We search 13 crystals that contain aluminium for one with an effective hole mass of 0.499 mₑ, within 0.050 mₑ, computing candidates one by one with PBEsol in GPAW.

Earlier calculations give the minimum direct gap of each candidate, listed below.

| candidate | structure | minimum direct gap (eV) |
|---|---|---|
| AlGa4As5 | I-4 | 0.69 |
| AlIn4As3P2 | C2 | 0.44 |
| Al4GeSb2Se | I-42m | 0.68 |
| LaAlO3 | P-3m1 | 2.73 |
| AlGa3Ag4Te8 | C2 | 0.43 |
| Al3InHg2Se8 | C2 | 1.26 |
| AlInCu2Te4 | I-4 | 0.56 |
| YAl2N3 | Cmc2_1 | 2.39 |
| Al2In3As2P3 | Cm | 0.91 |
| Sc2AlInS6 | R3 | 1.45 |
| Al2GaSb3 | I-4m2 | 0.73 |
| Al4Sb3P | Pmm2 | 0.59 |
| ScZnAlC2 | P-4m2 | 0.52 |

For crystals that contain aluminium, earlier results mostly pair a larger minimum direct gap with a larger effective hole mass. Candidates are picked with this in mind.

A first run on LaAlO3 yields 1.444 mₑ.

With the result too high, we turn to Sc2AlInS6, which has a smaller minimum direct gap (1.45 eV). Result: 1.153 mₑ.

Too high. Moving to a smaller minimum direct gap, we try AlGa4As5 (0.69 eV) and get 0.102 mₑ.

The linear estimate from the last two results is a minimum direct gap of about 0.98 eV. Al2In3As2P3, with 0.91 eV, is nearest among those left and gives 0.179 mₑ.

Too low. Moving to a larger minimum direct gap, we try Al3InHg2Se8 (1.26 eV) and get 0.301 mₑ.

A minimum direct gap between 1.26 eV and 1.45 eV is what the results so far and the search rule ask for. None of the untried candidates has one, so the search closes without a hit. The nearest value was 0.301 mₑ, for Al3InHg2Se8.